For ScRu (CsCl type), the aim is to locate the biaxial strain in the (001) plane at which the strain normal to the plane equals -0.51 % within 0.10 %. The runs below were done with PBEsol in Quantum ESPRESSO 7.5. Calculations for this entry are available only at -1.5, -0.75, +0.75 and +1.5 %.

The first run, at -1.5 %, gives 1.22 %. So far the result is too high. It is known that a crystal that is stretched in a plane usually gets thinner across it, so -0.75 % is the natural next step, and it gives 0.59 %.

Taking a straight line through the previous two runs, the target falls at about +0.56 %, and the closest setting that can be used, +0.75 %, produces -0.56 %. The value is close enough to the target of -0.51 %, which ends the search after three runs.

For reference, every run mentioned so far appears below, in the sequence in which it was performed.

```
strain (%)  normal strain (%)
-1.5                     1.22
-0.75                    0.59
0.75                    -0.56
```